Which of the crystals that contain tin reaches a target band gap

The question is which of 13 crystals that contain tin has a band gap of 1.19 eV, to within 0.10 eV. We answer it with HSE06 calculations in VASP, one candidate at a time. A relaxation with r2SCAN provides the crystal structures used here.

The following table gives the mean atomic mass of each candidate, available before the search.

```
candidate                  mean atomic mass (u)
TiPtSn (half-Heusler)                    120.55
SrMnSn (P4/nmm)                           87.09
Si10GeSn5 (P2)                            59.19
CdAg2SnSe4 (Aem2)                         95.34
SnSiO4 (P-3m1)                            35.13
Sn8Pb2Te5Se5 (Cm)                        119.85
GeSn (P-6m2)                              95.67
SnPbO3 (cubic perovskite)                 74.78
HfPtSn2Se8 (C2/m)                        103.56
ZnCuAgSnTe4 (Aem2)                       108.24
TiZn2SnO6 (R3)                            39.33
BeCdSn2As4 (I-42m)                        82.32
TiPt2SnS8 (C2/m)                          67.77
```

Among crystals that contain tin, a higher mean atomic mass mostly goes with a smaller band gap in earlier results. We use this trend to choose the next candidate. The first candidate, BeCdSn2As4, gives 0.63 eV. Being below the target, this points to a crystal with a lower mean atomic mass, and TiPt2SnS8, at 67.77 u, yields 1.20 eV. This crystal therefore matches the target of 1.19 eV, and the search stops after two runs.